**Locating a target value of ionisation energy among films with (110) faces**

The aim of this search is to identify, among 12 films with (110) faces, one whose ionisation energy equals 7.348 eV to within 0.100 eV. Each candidate was calculated individually with GPAW 26.7.0 at the HSE06@PBE level. The crystal structures had previously been relaxed with PBE.

The band gap of each candidate, as known from earlier calculations, is listed in the table below.

| candidate | crystal structure | film | band gap (eV) |
|---|---|---|---|
| K4Na2Te3(110) | – | 8 Å, K at the surface | 2.45 |
| Al2Ga2PN3(110) | Fmm2 | 7.2 Å | 1.23 |
| SiGe(110) | zinc blende | 5.9 Å, H-capped | 2.17 |
| GeSiC2(110) | I-42d | 6.4 Å, H-capped | 3.51 |
| ZnO(110) | zinc blende | 4.9 Å | 3.13 |
| ZnTe(110) | zinc blende | 10.9 Å | 2.40 |
| NaAlAsI(110) | Fmmm | 11.7 Å | 1.29 |
| RbNaHI(110) | P4mm | 12.3 Å | 4.10 |
| NaCl(110) | rock salt | 8.0 Å | 5.59 |
| LiAgF2(110) | I-42d | 3.7 Å | 4.54 |
| CdTe(110) | zinc blende | 4.7 Å | 2.61 |
| CaMgGe(110) | half-Heusler | 14.4 Å | 1.12 |

The choice of the next candidate draws on earlier results for films with (110) faces, in which a larger band gap was mostly accompanied by a higher ionisation energy.

The first calculation, for Al2Ga2PN3(110), yields an ionisation energy of 4.914 eV.

Being below the target, this result points to a larger band gap. RbNaHI(110), with 4.10 eV, was therefore calculated next and gives 5.425 eV.

The value lies below the target. The next candidate, NaCl(110), has a larger band gap of 5.59 eV and yields 7.389 eV.

The search is thus completed with NaCl(110), whose value of 7.389 eV meets the target, after three runs.